The aim is to find the pressure for which KHF2 (I4/mcm) has a minimum direct gap of 7.929 eV, with a tolerance of 0.060 eV. Each run is a calculation with PBEsol in VASP. Keep in mind that runs exist for 0, 4, 8 and 16 GPa only.

The search begins with a run at 0 GPa. The result is 7.125 eV. The first run was made at an extreme setting, and the result was below the target. Only one side of the range is left to try. With 8 GPa the value is 7.947 eV. This is within the tolerance, so the search stops here. For an exact value of 7.929 eV, interpolation between the runs gives about 7.82 GPa.